To pin down the pressure at which ScInN2 (R-3m) had a minimum direct gap of 3.92 eV, within 0.02 eV, a series of HSE06 runs was made in VASP 6.6.1. Before these calculations, the crystal structures had been relaxed with PBEsol. Only a fixed set of settings was available for the simulations: 0, 2, 4 and 8 GPa.

Starting at 0 GPa, the calculation returned 3.82 eV. Since the first run, at one end of the settings, had landed too low, the remaining candidates all lay on one side of it. The calculation at 4 GPa followed and returned 4.01 eV. Fitting a straight line to the last two runs gave an estimate of about 2.1 GPa. The closest available setting was 2 GPa, and it yielded 3.92 eV. This result fell within the tolerance, so no further runs were needed. In all, the search took three runs.

For reference, the runs appear below in the sequence in which they were performed.

```
pressure (GPa)  minimum direct gap (eV)
0                                  3.82
4                                  4.01
2                                  3.92
```